Progress report: searching sheets that contain lead for a given ionisation energy

The task is to find, among 8 sheets that contain lead, a crystal whose ionisation energy is 6.191 eV to within 0.100 eV. Each candidate is calculated separately using VASP with r2SCAN. The crystal structures used here had already been relaxed with rev-vdW-DF2 before I ran these calculations.

The table below gives the band gap of each candidate, as known from earlier calculations.

```
candidate	form	band gap (eV)
PbSeO3	single layer	4.18
PbO	4 layers	1.86
PbSe	3 layers	1.33
PbCl2	parallel, Cl over Pb	3.48
SnPbO2	single layer	2.97
PbBr2	parallel, Br over a deeper Br	3.06
Pb3SO6	single layer	3.15
PbSb2Te4	single layer	1.03
```

Among sheets that contain lead, earlier results show that a larger band gap mostly goes with a higher ionisation energy. I let this guide which candidate to try.

1. I started with SnPbO2. Its ionisation energy comes out as 4.865 eV.
2. The value is too low. So the next pick is PbSeO3, whose band gap is larger, at 4.18 eV. It gives 6.215 eV.

I therefore ended the search here, since this is the crystal I set out to find.